# Electron affinity across films with (001) faces that contain tellurium

Goal: find, among 12 films with (001) faces that contain tellurium, a crystal whose electron affinity is 4.48 eV within 0.09 eV. Calculations use r2SCAN in VASP 6.6.1, one candidate at a time.

Previous calculations give these band gaps for the candidates.

| candidate | crystal structure | film | band gap (eV) |
|---|---|---|---|
| MgTe(001) | rock salt | 17.9 Å | 1.07 |
| HfTe2(001) | Fd-3m | 5.6 Å | 0.80 |
| KNaTe(001) | Pnma | 9.2 Å | 2.35 |
| SnTe(001) | rock salt | 6.3 Å | 0.84 |
| SrTe(001) | – | 13 Å, Sr at the surface | 2.28 |
| Pb3TeSe2(001) | Immm | 19.8 Å | 0.56 |
| BaTeO3(001) | P2_1/m | 20.3 Å | 3.06 |
| AuTeI(001) | P2_1/c | 14.3 Å | 1.13 |
| PbTe(001) | rock salt | 16.1 Å | 1.17 |
| SrCaTe2(001) | – | 13 Å, Ca at the surface | 2.27 |
| SrSnTe2(001) | – | 13 Å, Sn at the surface | 0.95 |
| Pb4TeSe2S(001) | C2/m | 14.2 Å | 1.39 |

Earlier results for films with (001) faces that contain tellurium show that those with a larger band gap mostly have a smaller electron affinity. This guides the choice among the candidates.

Starting with SrCaTe2(001), the result is 2.85 eV. With the value too low, MgTe(001) comes next for its smaller band gap of 1.07 eV, and it gives 4.09 eV. The two most recent results, joined by a straight line, point to a band gap of roughly 0.69 eV. HfTe2(001), with 0.80 eV, is the nearest remaining candidate, and its calculation gave 4.50 eV. That matches the target within tolerance, and the search ends with this crystal.